A target bulk modulus among crystals that contain oxygen

This search goes through 15 crystals that contain oxygen to find a bulk modulus of 42.3 GPa, within 5.0 GPa. One candidate is calculated at a time, using MACE-MPA-0 in MACE 0.3.16. Earlier calculations give the volume per atom for each candidate, as listed below.

```
candidate      structure  volume per atom (Å³)
CdAgAsO4            Cmcm                  14.2
Zn3TeO2             Imm2                  16.4
Ga2HgPb2O6          R-3m                  17.7
LaY3Ta2Nb2O16         C2                  13.1
LaNbGe2O8          I-4m2                  13.1
YSc2AlO6           P-6m2                  12.6
BaSr2Ru3O9        P4/mmm                  12.9
Ca2CrMoO8          I-4m2                  14.9
NaLaTi2O6         P4/mmm                  12.0
BaMgC2O6            R-3m                  12.8
YMg2PO6               Cc                  11.8
CuScO2          P6_3/mmc                  13.1
CsAsH2O4            P2_1                  17.1
Ca2Mg2CdO5          Immm                  12.2
Ba2YNbO6           Fm-3m                  15.7
```

The search relies on a trend seen in earlier results for crystals that contain oxygen. Those with a larger volume per atom mostly have a lower bulk modulus.

The search starts with CdAgAsO4, which gives 89.0 GPa.

Since the value is too high, Zn3TeO2 is chosen next for its larger volume per atom, 16.4 Å³. It gives 80.2 GPa.

Too high. The search moves to a larger volume per atom and takes Ga2HgPb2O6 (17.7 Å³). Its result is 45.4 GPa.

This is the crystal the search was aiming for.